Of 11 crystals of space group Pmc2_1 that contain oxygen, one with a minimum direct gap of 2.265 eV, within 0.100 eV, is sought. Each candidate is calculated in turn with PBE in GPAW. The table gives the known mean atomic mass of each candidate.

| candidate | mean atomic mass (u) |
|---|---|
| ZnCdSnO4 | 51.5 |
| HfSiO4 | 45.1 |
| MgZnSi2O6 | 24.2 |
| YNbO4 | 41.0 |
| MgZnGe2O6 | 33.1 |
| MgZnSn2O6 | 42.3 |
| AgSbO2 | 65.4 |
| LuNbO4 | 55.3 |
| LiHO | 8.0 |
| AgBiO2 | 87.2 |
| TiWO5 | 44.5 |

The choice is guided by earlier results for crystals of space group Pmc2_1 that contain oxygen, in which those with a higher mean atomic mass mostly have a smaller minimum direct gap.

First candidate: YNbO4, with a minimum direct gap of 2.972 eV. The result exceeds the target. Next: ZnCdSnO4, whose mean atomic mass is higher (51.5 u). Result: 0.551 eV. Estimate (straight line, last two results): mean atomic mass of 44.1 u. Remaining candidate closest to it: TiWO5, 44.5 u. Result: 2.310 eV. This meets the target of 2.265 eV, so the search ends with this crystal.